## Thickness of a film with (111) faces as a route to a target mean nearest-neighbour distance in Li2Te (antifluorite)

To find the thickness of a film with (111) faces that brings the mean nearest-neighbour distance of Li2Te (antifluorite) to 2.7515 Å within 0.0010 Å, runs with PBEsol in VASP 6.6.1 are made at several settings. Runs could be performed at 3.7, 7.4, 11.2 and 14.9 Å and at no other settings.

The first run, at 7.4 Å, gives 2.7380 Å. With the result too low and no direction yet known, a second run is made at 11.2 Å, giving 2.7512 Å. That result is within the tolerance, and no further runs were needed.